**Biaxial strain in its plane as a control on the minimum direct gap of InS (single layer)**

Using LDA in VASP 6.6.1, the biaxial strain in its plane is varied until the minimum direct gap of InS (single layer) lies within 0.01 eV of 2.38 eV. The available settings were limited to -1, -0.5, 0, +0.5 and +1 %.

A first run is made at -0.5 % and gives 2.34 eV. Since the value is below the target and a single run gives no direction, a second run follows at -1 %, giving 2.38 eV. Here the target of 2.38 eV is met within the tolerance, after two runs in total.